Which of 12 crystals of space group R3m has a maximum zone-centre phonon frequency without LO shift of 490.5 cm⁻¹, within 30.0 cm⁻¹? To answer this, the maximum zone-centre phonon frequency without LO shift is calculated candidate by candidate at the PET-OMat-S level using UPET. The table below gives the mean nearest-neighbour distance of each candidate, taken from previous calculations.

```
candidate    mean nearest-neighbour distance (Å)
Nb3CN                                      2.194
AlAgAu5Sn                                  2.779
Si4Ge                                      2.375
Ga4B3Sb7                                   2.446
InBAsP                                     2.156
In5SbAs3P                                  2.670
Sn2Pb3Te4Se                                3.190
Cu4Ag3Pt                                   2.627
Sc4AlIn2N7                                 2.235
InBPN                                      1.820
CuBiTe2                                    2.735
VAlC2                                      1.909
```

For crystals of space group R3m, earlier data suggest that the maximum zone-centre phonon frequency without LO shift is mostly lower where the mean nearest-neighbour distance is larger, which is used to direct the search.

We begin with In5SbAs3P, for which the maximum zone-centre phonon frequency without LO shift is 288.5 cm⁻¹. As this falls short of the target, a crystal with a smaller mean nearest-neighbour distance is chosen next: Si4Ge, with 2.375 Å, which gives 490.7 cm⁻¹. This crystal thus satisfies the target, and the search ends after two runs in total.